Which pressure gives VSe2 (CdI2 type) a density of 5.840 g/cm³, within 0.010 g/cm³? Runs with r2SCAN+D3(BJ) in VASP 6.6.1 settle this. The runs are restricted to 0, 0.5, 1 and 1.5 GPa, and no other settings are available.

A first calculation at 1.5 GPa yields 5.908 g/cm³.

So far the result is too high, and pressure raises the density. This points to 1 GPa, where we obtain 5.839 g/cm³.

The result agrees with the target of 5.840 g/cm³ within the tolerance, so no further runs are needed.

Exactly 5.840 g/cm³ corresponds, by interpolation, to about 1.007 GPa.